The task here is to pick out, from 15 crystals of space group P-1, one with a formation energy of -1.034 eV/atom to within 0.100 eV/atom. The formation energy is calculated one crystal after another, using PBEsol in GPAW 26.7.0.

Here is the known mean atomic mass for every candidate:

```
candidate      mean atomic mass (u)
K2SnSe3                        72.3
RhSb2Se8                       88.9
Pt2Te3Se                      142.0
MnAs4                          70.9
Y2TaNbO8                       48.3
Na4SiO4                        20.4
PbBiP12                        56.3
SiGe2SnO8                      35.0
Li2TiZnH8                      11.3
ZnCd3Se4O12                    45.5
Tl2SiSe3                      112.3
Ca2MgP2H4O10                   17.4
Si4GeSn                        50.6
Mg4Zn2CoNiF16                  27.1
Zn3CdSe4O12                    40.8
```

Past results on crystals of space group P-1 point one way. A higher mean atomic mass usually comes with a higher formation energy, and that helps decide what to try.

Starting with Na4SiO4, the calculated formation energy is -2.092 eV/atom. The result is below the target, so the next candidate should have a higher mean atomic mass. PbBiP12 has 56.3 u and comes out at 0.127 eV/atom. A linear estimate from the two most recent results suggests a mean atomic mass of approximately 37.5 u. The nearest remaining candidate is SiGe2SnO8, with 35.0 u, which yields -1.946 eV/atom. A straight line through the last two results puts the target at a mean atomic mass of about 44.4 u. Among the remaining candidates, ZnCd3Se4O12 comes nearest, at 45.5 u. It gives -1.036 eV/atom. That is the one. Finished after four runs.